Here we search among crystals. There are 10 crystals of space group P3m1 to choose from. We want a lattice parameter a of 3.86 Å (within 0.03 Å). Each calculation uses GPAW 26.7.0 with PBEsol+D3 and covers one candidate. The table below lists the mean atomic mass of each candidate. These values are already known.

```
candidate   mean atomic mass (u)
GaInAsP                    72.61
Al2Ga2AsN3                 38.79
ZnCdSe2                    83.93
AlGaInAs3                  72.72
AlGa3P4                    45.01
Al2AsP                     39.96
Al3Sb2As                   66.56
Al5GaN6                    24.06
Ga3AsP2                    57.67
Al2GaAs3                   58.08
```

For crystals of space group P3m1, past results show a trend. When the mean atomic mass is higher, the lattice parameter a is mostly larger as well. We let this guide the search.

Our first calculation is for Ga3AsP2. It gives 3.90 Å. Too high, so the next pick has a lower mean atomic mass. That is AlGa3P4, at 45.01 u, and it comes out at 3.85 Å. This crystal is the one we were looking for.